## A wanted bulk modulus within a set of crystals of space group P-43m that contain silicon

The task is to find, among 9 crystals of space group P-43m that contain silicon, one whose bulk modulus is 266.90 GPa to within 1.00 GPa. Each candidate is calculated in turn with r2SCAN in the unnamed plane-wave code.

Earlier calculations provide the volume per atom for all candidates, listed here.

| candidate | volume per atom (Å³) |
|---|---|
| Si3Ge4Sn | 22.991 |
| Fe7RhRe4Si4 | 12.155 |
| Si4GeSn3 | 25.690 |
| Si5Sn3 | 25.259 |
| Si7Sn | 21.741 |
| Si3Sn5 | 29.114 |
| SiGe4Sn3 | 26.700 |
| SiGe7 | 22.421 |
| Si7Ge | 20.442 |

We can use what is known about crystals of space group P-43m that contain silicon. In earlier results, those with a larger volume per atom mostly had a lower bulk modulus, and we choose the next candidate accordingly.

The search starts at Si3Sn5, and the bulk modulus we obtain is 56.90 GPa. To bring the result up, we pick a crystal with a smaller volume per atom, namely Fe7RhRe4Si4 at 12.155 Å³. The calculation gives 267.45 GPa. This crystal is the one we were looking for, since its result lies within the tolerance of the target.